Reaching a chosen lattice parameter a in ZrTiTa2Si2 (Amm2) by adjusting the pressure

Using VASP 6.6.1 at the LDA level, we search for the pressure that brings the lattice parameter a of ZrTiTa2Si2 (Amm2) to 4.44 Å within 0.01 Å. We considered exclusively the values 0, 3, 6, 9 and 12 GPa.

The first run, at 3 GPa, gives 4.40 Å. Because pressure usually shortens the lattice parameters, a result that is too low points to 0 GPa as the next setting. This run gives 4.44 Å. Agreement with the target of 4.44 Å is within the tolerance, which concludes the search after two runs.